Using MS2 in GPAW, we calculate the effective hole mass of one candidate after another from 9 crystals that contain silicon until one comes within 0.1 mₑ of 2.3 mₑ. All structures had first been relaxed with PBEsol, and the calculations were then done on them. For each candidate, the minimum direct gap is already known from previous calculations. These values are collected below.

| candidate | structure | minimum direct gap (eV) |
|---|---|---|
| ZrSiC2 | P6_3mc | 1.063 |
| SnSiO4 | P-4m2 | 2.105 |
| Si3SnC4 | P-43m | 1.987 |
| SiSn3C4 | P-43m | 1.834 |
| TiNiSi | half-Heusler | 1.414 |
| HfSi2SnO8 | I-4m2 | 3.416 |
| Si6Ge5Sn | P3m1 | 0.620 |
| Si2N2O | Cmc2_1 | 5.430 |
| HfNiSi | half-Heusler | 1.206 |

Within crystals that contain silicon, earlier calculations suggest that a larger minimum direct gap usually comes with a larger effective hole mass. That tendency guides which candidate is tried next.

The search begins with TiNiSi, for which the calculation gives 1.1 mₑ.

That is too low, so the next candidate is a crystal with a larger minimum direct gap: HfSi2SnO8, whose minimum direct gap is 3.416 eV. It gives 2.3 mₑ.

This crystal is therefore the one we were looking for, and no further candidates need checking.